Runs with PBEsol in VASP are used to find the biaxial strain in the (001) plane at which the band gap of Ta3NbO10 (Cm) equals 2.15 eV within 0.03 eV. Calculations are available only at the following settings: -1.6, -0.8, 0, +0.8 and +1.6 %.

Starting at 0 %, the run gives 1.88 eV.

This is too low, and one run does not show which way to go. A second run at -0.8 % gives 2.15 eV.

This lies within the tolerance of the target, so the search ends after two runs.